The density of states near the Fermi level is to be calculated with HSE06 in the unnamed plane-wave code, one crystal at a time, until one of 11 crystals of space group R-3m is found with a value of 0.51 states/eV per atom, within 0.02 states/eV per atom. Lattice and atomic positions were taken from an earlier relaxation carried out with r2SCAN.

Known values of the mean atomic mass for the candidates are as follows.

```
candidate,mean atomic mass (u)
Sc2GeTe,72.5
ScNbC2,40.5
Hf2Al3Pd,90.7
Hf2Al3Ni,82.8
Sc2GeS,48.7
Sc2AsS,49.2
Sc2GeSe,60.4
ZrNbC2,52.0
Au,197.0
Ru,101.1
CuAuO2,73.1
```

For crystals of space group R-3m, earlier results suggest that the mean atomic mass and the density of states near the Fermi level mostly rise together. Candidates with a higher mean atomic mass are therefore expected to have a higher density of states near the Fermi level.

1. The first run is for CuAuO2 and gives 0.33 states/eV per atom.
2. Since the value is too low, the next crystal should have a higher mean atomic mass. The choice is Ru, at 101.1 u, and it yields 0.67 states/eV per atom.
3. Assuming a linear relation through the last two results, the target corresponds to a mean atomic mass of about 87.9 u. The remaining candidate closest to this is Hf2Al3Pd, with a mean atomic mass of 90.7 u, and it yields 0.51 states/eV per atom.

The result matches the target of 0.51 states/eV per atom within the tolerance, and this crystal is the one sought. The search ends after three runs.